Among 11 crystals of space group C2, we seek one whose band gap is 3.35 eV within 0.10 eV, calculating candidates one by one with PBEsol in GPAW.

Earlier calculations give the formation energy of each candidate, as listed in the table below.

\begin{tabular}{lr}
\hline
candidate & formation energy (eV/atom) \\
\hline
GeSn3F8 & -2.20 \\
Ta2Si3Ge & -0.46 \\
Ta2NbSi3Ge3 & -0.47 \\
LaYAg2W4O16 & -2.29 \\
Ge4SnPb5C2 & 0.73 \\
Al3GaAg4Te4Se4 & -0.39 \\
Ge3SnF8 & -2.12 \\
Lu3Y3Ta2O14 & -3.45 \\
MgCdSi2As2P2 & -0.25 \\
TaCrP8 & -0.36 \\
In2Ag2Te3Se & -0.25 \\
\hline
\end{tabular}

In earlier results for crystals of space group C2, the formation energies and band gaps have mostly moved in opposite directions, a higher formation energy usually meaning a smaller band gap. The selection follows this pattern. First in line is Ta2Si3Ge, with a calculated band gap of 0.00 eV. To raise the result, a candidate with a lower formation energy is needed, and LaYAg2W4O16 (-2.29 eV/atom) is calculated next, giving 2.75 eV. Being too low, the result points towards a lower formation energy. The choice falls on Lu3Y3Ta2O14 (-3.45 eV/atom), which gives 3.37 eV. The result agrees with the target of 3.35 eV to within the tolerance, so this crystal is the one required.